We determine the biaxial strain in the (001) plane at which Nb3Al5 (Pmmm) has a volume per atom of 16.657 Å³. The tolerance is 0.030 Å³. Calculations use PET-OMat-S as implemented in UPET 0.3.1. Calculations are available only at -1.5, -0.75, 0, +0.75 and +1.5 %.

We start at 0 %. This gives 16.510 Å³. The result to date is too low. The next step follows from the fact that stretching a crystal usually gives it more volume. Setting +0.75 % gives 16.638 Å³. The target, 16.657 Å³, is thus met within the tolerance. In total the search took two runs.